Which of 16 crystals of three elements has a maximum zone-centre phonon frequency without LO shift of 145 cm⁻¹, to within 30 cm⁻¹? The maximum zone-centre phonon frequency without LO shift is calculated for one candidate after another with MACE-MPA-0 in MACE.

From earlier calculations, volume per atom is already known for each candidate:

```
candidate  structure  volume per atom (Å³)
MoSnS4          Cmmm                21.583
LiCuH2          R-3m                 9.355
GaAuO2      P6_3/mmc                12.641
Ni3PtGe4      P2_1/m                14.593
TiZn2Ni      Heusler                13.508
HfGeN2        P4/mmm                11.889
Ca4SnAs         I4mm                30.305
CoNiSn4       P4/mmm                20.212
MnFeB8          P2/m                 7.110
Au3Pd3Sn2      P-6m2                18.002
Li6I3N         P-3m1                20.386
Ti3AlNi4       Im-3m                13.271
Ga2GeTe4       I-4m2                28.120
AlCo6Cu       P4/mmm                11.319
HfWO4             Pc                11.736
FeIrP           Amm2                12.799
```

Guiding the choice is a rule from earlier results for crystals of three elements: as volume per atom rises, maximum zone-centre phonon frequency without LO shift mostly falls.

1. A first calculation on MoSnS4 yields 331 cm⁻¹.
2. Since the result is too high, Ga2GeTe4 is chosen next for its larger volume per atom of 28.120 Å³, and it gives 154 cm⁻¹.

Being within the tolerance, this crystal concludes the search.